Which of the 10 crystals that contain gallium has a band gap of 0.253 eV, within 0.050 eV, is found by calculating candidates in turn with PBE+D3 in GPAW 26.7.0. Before these calculations, the structures were relaxed with PBE. The candidates, with their known mean atomic mass:

| candidate | structure | mean atomic mass (u) |
|---|---|---|
| GaInAsP | P1 | 73 |
| GaInSbAs | R3m | 95 |
| GaInAsP | R3m | 73 |
| GaInAsP | I2_12_12_1 | 73 |
| AlGaTlP3 | Imm2 | 66 |
| GaAlAs2 | P-4m2 | 62 |
| AlGaInP3 | Imm2 | 51 |
| Al2Ga2InAsP4 | Cm | 51 |
| GaInN2 | R-3m | 53 |
| BaLiGaF6 | P-31c | 36 |

The choice is guided by earlier results for crystals that contain gallium: in these, a higher mean atomic mass mostly comes with a smaller band gap. First candidate: AlGaInP3, with 1.382 eV. Too high, so a higher mean atomic mass is chosen: GaAlAs2, at 62 u. Result: 0.890 eV. The last result is too high, so the next candidate has a higher mean atomic mass: AlGaTlP3, with 66 u. It gives 0.737 eV. Too high. Next is a crystal with a higher mean atomic mass, namely GaInAsP (P1) (73 u), which gives 0.211 eV. The result is within the tolerance, so this is the crystal that was looked for.